Effect of biaxial strain in the (100) plane on the minimum direct gap of Si3Ge (P2/m)

The aim is the biaxial strain in the (100) plane giving Si3Ge (P2/m) a minimum direct gap of 0.596 eV, within 0.020 eV, found by r2SCAN calculations in the unnamed plane-wave code. Values exist only at -2.4, -1.6, -0.8 and 0 %, with no intermediate settings.

Initially, at 0 %, the value is 0.820 eV. A value above the target at the outermost setting leaves settings on one side only. The next, −1.6 %, yields 0.598 eV. This meets the target within the tolerance and concludes the search.